## The volume per atom of ZnSiN2 (P3m1) as a function of the biaxial strain in the (10-10) plane

This part of the report searches for the biaxial strain in the (10-10) plane that gives ZnSiN2 (P3m1) a volume per atom of 10.547 Å³, within 0.020 Å³, based on calculations with PBE+D3(BJ) in CP2K. Only the settings -1, 0, +1 and +2 % were available for the runs.

Starting at +2 %, the calculation returns 10.838 Å³.

Physics gives a clear hint here: stretching a crystal usually gives it more volume. With the value too high, the next setting to try was +1 %, and it produced 10.686 Å³.

The last two runs give a straight line that meets the target at roughly +0.1 %, and the run at the closest available setting, 0 %, gives 10.540 Å³.

This is close enough to the target of 10.547 Å³, so the search ended after three runs.